**Screening crystals of space group P-43m that contain silicon by formation energy**

The search looks among 8 crystals of space group P-43m that contain silicon for one with a formation energy of -0.91 eV/atom ± 0.01 eV/atom. Candidates are calculated one by one with PET-OMAD-S in UPET.

Earlier calculations give the mean nearest-neighbour distance of each candidate, listed below.

| candidate | mean nearest-neighbour distance (Å) |
|---|---|
| Si5Ge3 | 2.3729 |
| Ti4PdPt3Si4 | 2.5233 |
| SiSn7 | 2.7043 |
| SiGeP8C4 | 1.7317 |
| Si4Ge3Sn | 2.4333 |
| Si3C5 | 1.7326 |
| Si3GeC4 | 1.9014 |
| Ta3SiC4 | 1.9737 |

For crystals of space group P-43m that contain silicon, earlier results indicate that the formation energy is mostly lower where the mean nearest-neighbour distance is larger. The choice of candidates follows this trend.

We start with Ta3SiC4: 0.08 eV/atom. The result exceeds the target. Moving to a larger mean nearest-neighbour distance, we take Ti4PdPt3Si4 (2.5233 Å), which gives -0.91 eV/atom. This value matches the target of -0.91 eV/atom within the tolerance, so the search ends with this crystal.